**Finding the biaxial strain in the (0001) plane that gives Ge3N4 (P31c) a set minimum direct gap**

The task was to find the biaxial strain in the (0001) plane that brought the minimum direct gap of Ge3N4 (P31c) to 3.39 eV, within 0.06 eV. Calculations were done with PBE0 in VASP. Before these calculations, the crystal structures were relaxed with LDA. Runs were possible only at 0, +1.5, +3 and +4.5 %.

At 0 %, the first result was 4.70 eV. Because the first run, at an extreme setting, already gave a value that was too high, the search could only move in one direction. +3 % came next and gave 3.89 eV. A straight line through the last two runs reached the target at about +4.9 %. The nearest available setting was +4.5 %, which gave 3.41 eV. This met the target of 3.39 eV within the tolerance after three runs in total.